At which biaxial strain in the (0001) plane does the density of PbSbAsO6 (P312) come to 6.40 g/cm³, within 0.01 g/cm³? Runs with PBE in VASP were made to find out. No runs were possible between or beyond the listed settings, which were -1, 0, +1 and +2 %.

The first run, at 0 %, gave 6.47 g/cm³.
The next setting, +1 %, was chosen on the side indicated by the fact that stretching a crystal usually lowers its density, as the value so far was too high. It gave 6.40 g/cm³.
That met the target of 6.40 g/cm³ within the tolerance, so the search stopped.